### Finding the biaxial strain in the (111) plane at which SrZrO3 (cubic perovskite) reaches a target volume per atom

Goal: find the biaxial strain in the (111) plane that gives SrZrO3 (cubic perovskite) a volume per atom of 15.13 Å³, to within 0.03 Å³. Method: MACE-MPA-0 in MACE. Only 0, +1, +2 and +3 % can be used as settings.

We start at 0 %. The result is 14.78 Å³.

The current result is too low. We know that stretching a crystal usually gives it more volume. So we move to +1 %. The result there is 14.95 Å³.

A straight line through the last two runs reaches the target at about +2.1 %. The nearest available setting is +2 %. It gives 15.13 Å³.

The tolerance is met, and no further run is needed.